Which share of Ge replaced by Sn brings SiGe3O8 (Pmmm) to the wanted band gap?

We look for the share of Ge replaced by Sn at which the band gap of SiGe3O8 (Pmmm) reaches 3.054 eV, within 0.050 eV, and answer this with HSE06@PBE calculations in GPAW. All structures have already been relaxed with PBE, and we use them as they are. We restrict the search to 0, 33.3, 66.7 and 100 %, since the setup allows runs at these settings only.

The first result is 3.700 eV, at 0 %.

At the outermost setting the first run gives a value that is too high. The remaining candidates all lie on one side, and the next run, with 33.3 %, gives 3.027 eV.

This falls within the tolerance, which completes the search in two runs.